The question addressed here is which pressure yields a density of 3.456 g/cm³ for Al2SbP (R3m), within 0.005 g/cm³. It is answered by PBE calculations in GPAW. The settings accessible to the calculations are restricted to 0, 0.5, 1 and 2 GPa.

A first run at 0 GPa gives 3.403 g/cm³. The last value was found to be too low. This points to the side of 0.5 GPa, because pressure raises the density, and a value of 3.430 g/cm³ was obtained with that setting. The last two runs define a straight line that meets the target near 0.98 GPa. The closest setting that can be used is 1 GPa, which gives 3.457 g/cm³. This result meets the target within the tolerance. The search was accordingly concluded, three runs having been made in all.

In the following table, every run described above is reported in the order of execution.

| pressure (GPa) | density (g/cm³) |
|---|---|
| 0 | 3.403 |
| 0.5 | 3.430 |
| 1 | 3.457 |